Sought: the biaxial strain in the (001) plane that gives Li4GeO4 (P-1) an in-plane stress of −2.500 GPa, within 0.200 GPa. All runs were made with rigid-ion Morse in LAMMPS 22 Jul 2025. No settings other than -2, -1, +1 and +2 % were considered in the calculations.

The first run, at −1 %, gives −1.257 GPa. The next run used −2 %, which gave −2.477 GPa. This setting was chosen on the side indicated by physics, since more stretching needs more tensile stress and the preceding value was too high. The target −2.500 GPa is thereby reached within the tolerance, and no further runs were made.